Search over strain along [1-100] under uniaxial stress for a given density of HfMoN2 (P-6m2)

The aim of this series of runs is to find the strain along [1-100] under uniaxial stress at which the density of HfMoN2 (P-6m2) reaches 11.483 g/cm³, within 0.008 g/cm³. Each run is a MACE-MPA-0 calculation in MACE 0.3.16. Runs can be carried out at -3, -2, -1 and 0 % and at no other settings.

The search begins at 0 %, where the result is 11.378 g/cm³.

The result up to here was too low. Given that stretching a crystal usually lowers its density, the appropriate next setting was -2 %, and it gave 11.484 g/cm³.

This meets the target of 11.483 g/cm³ within the tolerance, and the search stopped after two runs in total.